Adjusting biaxial strain in the (001) plane to reach a target band gap in ZrHf2TiO8 (I-42m)

The question is: what biaxial strain in the (001) plane brings the band gap of ZrHf2TiO8 (I-42m) to 3.123 eV, to within 0.010 eV? The calculations use PBE in VASP. For this question, the set of allowed settings is fixed: 0, +1, +2 and +3 %.

At 0 %, the first run gives 3.323 eV. The result of the first run, made at the edge of the range of settings, was above the target. This leaves settings on one side only. Of these, +2 % is run next, with the result 3.217 eV.

The linear estimate from the last two runs is about +3.8 %. At +3 %, the nearest available setting, the result is 3.127 eV. This result is within the tolerance, and the search ends after three runs.